Tuning the strain normal to the plane of GaInSbP (P3m1) by biaxial strain in the (0001) plane

For GaInSbP (P3m1), the biaxial strain in the (0001) plane that gives a strain normal to the plane of −0.72 %, within 0.08 %, is sought with PBE calculations in VASP. Runs can be made at -1.6, -0.8, +0.8 and +1.6 % and at no other settings.

The search starts at −0.8 % and gets 0.40 %.

So far the result is too high, and a crystal that is stretched in a plane usually gets thinner across it. The search therefore moves to +1.6 %: −0.73 %. This is within tolerance of the target, −0.72 %, and the search ends after two runs.